# Finding the shear strain between [100] and [010] that gives AlGa6InAs6P2 (Cm) a target band gap

At what shear strain between [100] and [010] does AlGa6InAs6P2 (Cm) reach a band gap of 1.406 eV, within 0.005 eV? I worked it out with HSE06@PBE calculations in GPAW. The structures were relaxed beforehand with LDA, not with the method used for these values. For this I'm restricted to runs at 0, +0.75, +1.5 and +2.25 %.

My first run was at +0.75 %, which gives 1.471 eV. That is too high, and one run doesn't tell me which way to go, so I made a second run at +1.5 %. It gives 1.439 eV. The straight line through the last two results hits the target around +2.27 %. The closest setting is +2.25 %, and that gives 1.406 eV. That falls inside the tolerance, and the search took three runs in total.